Matching a target band gap within crystals of space group P321

Target: a band gap of 1.78 eV, within 0.10 eV, among 12 crystals of space group P321. Candidates are computed in turn with PBE in VASP.

Each candidate's mean nearest-neighbour distance, taken from earlier calculations:

| candidate | mean nearest-neighbour distance (Å) |
|---|---|
| ZrSiO4 | 1.765 |
| Ba3Zn3P2TeO14 | 1.862 |
| Zn3Cu7Au2 | 2.626 |
| Hg3WPb3Sb2O14 | 2.021 |
| NbMoN2 | 2.062 |
| Fe4Co3Ni3Pd2 | 2.542 |
| Ba3Zn3As2TeO14 | 1.938 |
| Zn3WPb3Sb2O14 | 1.985 |
| AlCl3 | 2.356 |
| SiGeO4 | 1.674 |
| Cs3Sb2Cl9 | 2.871 |
| ZrTiO2 | 2.112 |

Among crystals of space group P321, those whose mean nearest-neighbour distance is larger have mostly shown a smaller band gap in earlier results. The search uses this as a guide.

The search starts with NbMoN2, which gives 0.00 eV. The result is too low. Next comes SiGeO4, whose mean nearest-neighbour distance is smaller (1.674 Å). It gives 3.66 eV. The linear estimate from the last two results is a mean nearest-neighbour distance of about 1.873 Å. The closest remaining candidate is Ba3Zn3P2TeO14, at 1.862 Å: 2.87 eV. This is too high. The next candidate should have a larger mean nearest-neighbour distance. Hg3WPb3Sb2O14, at 2.021 Å, gives 1.74 eV. This crystal fits the target, so the search stops here.